Goal: which of 11 crystals of space group P31m has a shear modulus of 63.9 GPa, within 4.0 GPa? Shear modulus calculated one candidate at a time, with PBE in Quantum ESPRESSO 7.5.

Each candidate already has a calculated formation energy. The values are below.

```
candidate   formation energy (eV/atom)
B6As2PN3                        0.0443
Zn3Si2GeN6                     -0.3028
Si5PbC6                         0.0702
Si5SnC6                        -0.0627
AlGa2In3N6                     -0.2557
ScAl2In3N6                     -0.6242
B6AsP2N3                       -0.1014
Cd6Te5Se                       -0.4715
B6Sb3AsP2                       0.1805
Al5GaN6                        -1.2484
Hf2TiSi3C6                     -0.1031
```

We pick using a trend seen before in crystals of space group P31m. Those with a higher formation energy mostly have a higher shear modulus. The trend is not assumed beyond crystals of space group P31m. Run 1 is Zn3Si2GeN6. Its shear modulus comes out at 85.3 GPa. Over target, so lower formation energy next. Candidate ScAl2In3N6, formation energy -0.6242 eV/atom. Result: 64.6 GPa. The crystal we looked for is found. The search ends.